Exercise: which of 9 crystals of four elements has a minimum direct gap of 3.721 eV, within 0.100 eV? The minimum direct gap is calculated one candidate at a time with LDA in Quantum ESPRESSO. The geometries used here come from an earlier relaxation with PBEsol. The table lists the known mean atomic mass of every candidate.

| candidate | mean atomic mass (u) |
|---|---|
| GaInCu2O4 (P-3m1) | 47.0 |
| ZnCdB4H16 (Cmm2) | 10.8 |
| CaHf2PbO6 (Amm2) | 70.0 |
| GePbB2O6 (R-3) | 39.7 |
| CsCSN (Pbcm) | 47.7 |
| MgScGaO4 (Imma) | 29.0 |
| NaIn2AgS4 (C2/m) | 61.1 |
| NaLiAs2Se4 (Cm) | 62.0 |
| LiScAs2O7 (C2) | 28.5 |

Among crystals of four elements, a higher mean atomic mass mostly goes with a smaller minimum direct gap, according to earlier results. The search uses this rule. The first candidate is MgScGaO4. Its minimum direct gap comes out as 3.330 eV. The result falls short of the target. We therefore choose LiScAs2O7, whose mean atomic mass is lower (28.5 u), and obtain 3.669 eV. This crystal is the one sought, and the search ends.